Among 11 crystals that contain sulfur, we search for one with a band gap of 2.240 eV within 0.090 eV. Candidates are computed one by one using PBEsol+D3(BJ) in VASP. Prior to these calculations, the geometries were relaxed using PBEsol.

Known values of mean atomic mass for all candidates are given in the following table.

\begin{tabular}{lr}
\hline
candidate & mean atomic mass (u) \\
\hline
Zn5Se2S3 (C2) & 58 \\
LaSO (Cmce) & 62 \\
Zn2TeS (P3m1) & 73 \\
In2TeS (R-3m) & 97 \\
CsHSO4 (P2\_1/c) & 33 \\
Zn5Te2S3 (C2) & 68 \\
Na2In2GeS6 (Cc) & 49 \\
ZnS (R3m) & 49 \\
BaSeS3 (P2\_1/m) & 62 \\
Mg2Cd2TeSeS2 (Cmm2) & 68 \\
YbTlSeS (R3m) & 122 \\
\hline
\end{tabular}

Among crystals that contain sulfur, a higher mean atomic mass has mostly gone with a smaller band gap in earlier results. The choice of candidates follows this trend. The first candidate, Mg2Cd2TeSeS2, gives a band gap of 1.206 eV. A lower mean atomic mass is needed, and Na2In2GeS6 (49 u) is calculated next, returning 2.270 eV. This crystal is the one sought, and the search ends after two runs.